The question was which of 12 crystals that contain barium had a band gap of 2.8 eV, within 0.2 eV. The band gap was calculated with LDA in Quantum ESPRESSO, one candidate at a time.

For each candidate, the formation energy was available from previous calculations, as the table shows.

```json
[
  {"candidate": "Ba2PCl (R-3m)", "formation energy (eV/atom)": -1.774},
  {"candidate": "BaCaRu2O6 (Imm2)", "formation energy (eV/atom)": -2.125},
  {"candidate": "Ba2FeCoO6 (Fm-3m)", "formation energy (eV/atom)": -2.156},
  {"candidate": "BaZr2PbO6 (P4/mmm)", "formation energy (eV/atom)": -3.215},
  {"candidate": "Ba2SrTi3O9 (P-3m1)", "formation energy (eV/atom)": -3.534},
  {"candidate": "Ba2TaAlO6 (Fm-3m)", "formation energy (eV/atom)": -3.419},
  {"candidate": "Ba2LaRu3O9 (P-3m1)", "formation energy (eV/atom)": -2.238},
  {"candidate": "BaAgTeF (P4/nmm)", "formation energy (eV/atom)": -2.049},
  {"candidate": "Ba2ClF3 (Pn-3m)", "formation energy (eV/atom)": -3.572},
  {"candidate": "Ba2ScGaO4F2 (I4/mmm)", "formation energy (eV/atom)": -3.327},
  {"candidate": "BaSrPt2As2 (P-6m2)", "formation energy (eV/atom)": -1.002},
  {"candidate": "Ba3CdF8 (Pm-3m)", "formation energy (eV/atom)": -3.597}
]
```

In choosing among the candidates, use was made of earlier results for crystals that contain barium: those with a higher formation energy had mostly shown a smaller band gap. The search began with Ba2FeCoO6, which gave 0.0 eV. Too low a value led to Ba2TaAlO6, whose formation energy of -3.419 eV/atom was lower. The calculation gave 3.6 eV. A straight line through the two most recent results met the target at a formation energy of about -3.138 eV/atom. Since BaZr2PbO6 came nearest with -3.215 eV/atom, it was taken next and gave 3.4 eV. Too high a value led to Ba2LaRu3O9, whose formation energy of -2.238 eV/atom was higher. The calculation gave 0.0 eV. At this stage the search was ended, having found no crystal that met the requirement. The guiding rule, applied to the results so far, called for a formation energy between -3.215 eV/atom and -2.238 eV/atom. The untried candidates were examined and none lay within those bounds. BaZr2PbO6 had given the nearest result, with 3.4 eV.